The question addressed here was at which pressure the minimum direct gap of Zr2SiGeO8 (R3m) would equal 6.29 eV to within 0.01 eV. It was answered with HSE06@PBE calculations in GPAW 26.7.0. Before the properties were calculated, each structure had been relaxed at the PBE level. The grid of settings comprised 0, 1.5, 3 and 6 GPa only.

Starting at 0 GPa, we obtained 6.25 eV.

The starting run was made at the end of the available range, and its value was too low. Only settings on one side were left, and 1.5 GPa was tried next. It gave 6.29 eV. This was within the tolerance, and the search ended.